Using GPAW with LDA, 11 crystals that contain lead are screened one at a time for a minimum direct gap of 0.867 eV, within 0.080 eV. All geometries come from an earlier relaxation with PBE.

For guidance, the table gives the already known mean atomic mass of every candidate.

```
candidate           mean atomic mass (u)
Pb6SeS5 (P-3m1)                   123.54
Pb3SeS2 (I4/mmm)                  127.45
PbAs2S4 (Pnma)                     69.33
BaZr2PbO6 (Pmm2)                   62.30
Sn3Pb4Te7 (C2/m)                  148.44
Pb6Te3Se2S (C2)                   151.33
Pb5Te4Se (C2/m)                   162.54
Sr2HfPbO6 (P4/m)                   65.69
BaTi2PbO6 (P4/mmm)                 53.63
ZrTiPb2O6 (Fm-3m)                  64.95
LiPbBO4 (I-4)                      41.28
```

Guided by earlier results for crystals that contain lead, where a higher mean atomic mass mostly came with a smaller minimum direct gap, the search picks candidates accordingly.

Run 1: Pb6Te3Se2S, with 0.443 eV. The value is below target. A lower mean atomic mass should help, so Pb3SeS2 (mean atomic mass 127.45 u) was run next and gives 0.270 eV. Against expectation, Pb3SeS2 lands further from the target. Mean atomic mass alone does not decide the outcome, and the search goes on. Next, Pb6SeS5, picked for its lower mean atomic mass of 123.54 u because the last value was too low. It returns 0.304 eV. Too low. Moving to a lower mean atomic mass, the next candidate is PbAs2S4 (69.33 u), which gives 0.861 eV. That matches the target of 0.867 eV, and the search ends after four runs.